Picking a crystal by bulk modulus among crystals that contain indium

Task: among 14 crystals that contain indium, find one with a bulk modulus of 195.0 GPa, within 6.0 GPa. Each candidate is calculated separately with r2SCAN+rVV10 in the unnamed plane-wave code. Earlier calculations give the mean nearest-neighbour distance of each candidate, listed in the table below.

| candidate | structure | mean nearest-neighbour distance (Å) |
|---|---|---|
| Al2Ga3InN6 | P31m | 1.926 |
| GaIn3Se3S | Pm | 2.522 |
| In4Se3S | P3m1 | 2.613 |
| Ga3InTeSe3 | P3m1 | 2.527 |
| ScInGe2S5 | P3m1 | 2.526 |
| In2O3 | R-3 | 2.114 |
| GaInSb2 | P3m1 | 2.696 |
| InCuSe2 | I-42d | 2.458 |
| AlGa2In2P5 | I-4m2 | 2.420 |
| Al3In3Bi3AsP2 | Cm | 2.518 |
| In6SbAs2P3 | P31m | 2.591 |
| GaInAs2 | R3m | 2.492 |
| AlInBiAs | R3m | 2.570 |
| YScInN3 | P3m1 | 2.313 |

To pick the next candidate, we use a trend seen in earlier results for crystals that contain indium: a larger mean nearest-neighbour distance mostly comes with a lower bulk modulus. Starting with In6SbAs2P3, the result is 61.6 GPa. Since the result is too low, we pick a crystal with a smaller mean nearest-neighbour distance, namely In2O3 (2.114 Å), and get 144.1 GPa. Too low. A smaller mean nearest-neighbour distance is needed, so Al2Ga3InN6 (1.926 Å) is next, giving 194.0 GPa. That is within the tolerance, so this crystal is the answer, found after three runs.